The target was a maximum zone-centre phonon frequency without LO shift of 324 cm⁻¹, within 8 cm⁻¹, among 14 crystals with the Heusler structure. Calculations used PET-MAD-S 1.6 in UPET, one candidate at a time. Values of volume per atom for all candidates were available from earlier calculations and are tabulated below.

| candidate | volume per atom (Å³) |
|---|---|
| AlRu2W | 14.213 |
| TiNbRu2 | 15.357 |
| LuInCu2 | 17.092 |
| RuWMo2 | 15.280 |
| LaTlHg2 | 26.087 |
| Sr2AuP | 26.370 |
| InCuAu2 | 16.940 |
| CuAg2Sn | 17.500 |
| LiAg2Sb | 18.881 |
| Mg2CdAg | 19.058 |
| AlCuRu2 | 12.986 |
| Ca2AgSb | 26.826 |
| Li2CdGe | 16.312 |
| LiGa2Pd | 14.313 |

For crystals with the Heusler structure, earlier results indicated that the maximum zone-centre phonon frequency without LO shift was mostly lower when the volume per atom was larger. Candidates were picked on that basis.

First, Ca2AgSb was calculated. Its maximum zone-centre phonon frequency without LO shift came out as 172 cm⁻¹. Too low. A smaller volume per atom was sought, and LiAg2Sb, at 18.881 Å³, gave 215 cm⁻¹. The result lay below the target. The next candidate, AlCuRu2, had a smaller volume per atom (12.986 Å³) and gave 321 cm⁻¹. This was the crystal sought, and the search for 324 cm⁻¹ ended after three runs.